Tuning the maximum zone-centre phonon frequency without LO shift of YGa2 (P6/mmm) by biaxial strain in the (0001) plane

Looking for the biaxial strain in the (0001) plane that gives YGa2 (P6/mmm) a maximum zone-centre phonon frequency without LO shift of 238.3 cm⁻¹ (within 2.0 cm⁻¹). Using PBEsol in the unnamed code. The available settings are 0, +1.2, +2.4 and +3.6 %. Nothing in between can be run.

First run at 0 %: 276.0 cm⁻¹.

Too high at the first run, which sat at the edge of the settings. So we can only go one way. The next run uses +1.2 %. Result: 262.4 cm⁻¹.

A line through the last two points hits the target near +3.3 %. Closest option is +3.6 %. Got 239.7 cm⁻¹.

This is within the tolerance of the target. The search ends.